The aim is to find the biaxial strain in the (010) plane at which Hf3Ni2Si3 (Cmcm) has a mean nearest-neighbour distance of 2.4501 Å, within 0.0010 Å. Method: r2SCAN in VASP. The search is limited to -0.8, 0, +0.8 and +1.6 %, as runs at other settings are not possible.

At 0 % the result is 2.4409 Å. The value so far is too low. Since stretching a crystal usually moves its atoms apart, the next setting is +1.6 %. It gives 2.4592 Å. A straight line through the two latest runs points to about +0.80 %. The run at +0.8 %, closest to it, gives 2.4496 Å. This is within the tolerance of the target, so the search ends.